## Electron affinity across a set of films with (100) faces

Which of 13 films with (100) faces has an electron affinity of 1.95 eV, within 0.09 eV? The electron affinity is calculated with PBE in GPAW, one candidate at a time. The geometries were taken from an earlier relaxation with PBEsol. The following table gives each candidate with its band gap, taken from earlier calculations.

```
candidate,crystal structure,film,band gap (eV)
Hf3Ti2O10(100),–,"9 Å, Ti at the surface",1.6
MgCdSe2(100),Pmn2_1,8.5 Å,2.1
Ta2O5(100),Pmmn,7.7 Å,2.4
Rb2S3(100),Cmc2_1,3.7 Å,1.5
HfO2(100),P4_2/nmc,7.1 Å,3.7
GaIn2P3(100),I-4m2,8.1 Å,1.2
GaInAs2(100),Pmn2_1,6.2 Å,0.5
VBS4(100),I-4,5.1 Å,0.5
MgHg2Te2S(100),Imm2,4.5 Å,1.1
Si5C(100),I-4m2,"3.6 Å, H-capped",1.0
Al4GaAs5(100),I-4,13.5 Å,0.6
Li2GeO3(100),Cmc2_1,4.8 Å,3.8
ZnO(100),P4_2/mnm,5.5 Å,1.4
```

The choice is guided by earlier results for films with (100) faces, in which a larger band gap mostly coincides with a smaller electron affinity. Starting with Al4GaAs5(100), the result is 4.23 eV. This lies above the target. With its larger band gap of 3.7 eV, HfO2(100) is calculated next and gives 1.99 eV. The target of 1.95 eV is met by HfO2(100), with 1.99 eV. The search took two runs.